Looking through crystals that contain hafnium for the right band gap

Among 8 crystals that contain hafnium, I looked for one with a band gap of 6.469 eV, within 0.200 eV, calculating one at a time with G0W0@PBEsol in VASP. All structures had been relaxed beforehand with r2SCAN+D3(BJ). The table gives the mean atomic mass, known beforehand, for each candidate.

| candidate | mean atomic mass (u) |
|---|---|
| HfPtS4 (P2/m) | 83.64 |
| ZrHfS4 (P-3m1) | 66.33 |
| HfCl4 (P2/c) | 64.06 |
| HfS2 (CdI2 type) | 80.87 |
| ZrHfCl8 (P2) | 55.33 |
| HfSnS4 (P-3m1) | 70.91 |
| HfSe2 (CdI2 type) | 112.14 |
| ZrHf4S10 (C2/m) | 75.05 |

Among crystals that contain hafnium, a higher mean atomic mass has mostly gone with a smaller band gap in earlier results. That steered which candidate I picked next. HfPtS4 came first and gave 1.514 eV. The value was below the target. Going to a lower mean atomic mass meant HfCl4, at 64.06 u, which gave 6.435 eV. That puts it within the tolerance, so I stopped the search with this crystal.